Which of the crystals that contain nitrogen meets the Young's modulus requirement

The goal is a Young's modulus of 353.0 GPa, within 10.0 GPa, and the candidates are 12 crystals that contain nitrogen. Calculations with PET-OMAD-S+D3(BJ) in UPET 0.3.1 are done for one candidate at a time.

The following table gives the volume per atom of the candidates, based on earlier calculations.

| candidate | volume per atom (Å³) |
|---|---|
| Si3Ge3N8 (R-3m) | 8.920 |
| Zr2SiN4 (I-42d) | 12.202 |
| GaBAsN (P-6m2) | 15.315 |
| YInN2 (I4_1/amd) | 13.187 |
| ScAl3N4 (Pm-3m) | 8.977 |
| YScAl2N4 (R-3m) | 10.225 |
| Ti3Si3N8 (P-6) | 11.856 |
| Sc3Al3In2N8 (Cm) | 10.438 |
| Y2Sc3GaN6 (C2/m) | 11.670 |
| Hf3Si3N8 (P-6) | 13.147 |
| ScAl2GaN4 (R-3m) | 9.086 |
| YAl2InN4 (R3m) | 10.594 |

Since earlier results for crystals that contain nitrogen mostly pair a larger volume per atom with a lower Young's modulus, the volume per atom of each candidate serves as a guide to its Young's modulus. We start with Sc3Al3In2N8, which gives 261.1 GPa. This is too low, so the next candidate has a smaller volume per atom: ScAl2GaN4, whose volume per atom is 9.086 Å³. It gives 418.5 GPa. A straight line through the last two results puts the target at a volume per atom of about 9.649 Å³. Of the candidates left, YScAl2N4 comes nearest, at 10.225 Å³, and it gives 349.5 GPa. This is the crystal the search was looking for.